Suppose we want the lattice parameter a of BN (zinc blende) to be 3.6134 Å, within 0.0020 Å. At which pressure does this happen? We find out through calculations with PBE, run in CP2K 2026.2. Only 0, 4, 8 and 16 GPa are available as settings for the runs, and any answer must be chosen from among them.

A first run at 0 GPa gives us 3.6270 Å.

Because the current value is too high, we need to push it the other way. Here a basic physical fact helps: pressure usually shortens the lattice parameters. Following it, we choose 8 GPa and obtain 3.6018 Å.

A linear estimate from the last two runs points to roughly 4.3 GPa. The nearest setting we can use is 4 GPa, which gives 3.6141 Å.

The result lies within the tolerance, which means the search is finished. Reaching 3.6134 Å took three runs.

It helps to see the runs side by side, so the table that follows collects them in the order we ran them.

| pressure (GPa) | a (Å) |
|---|---|
| 0 | 3.6270 |
| 8 | 3.6018 |
| 4 | 3.6141 |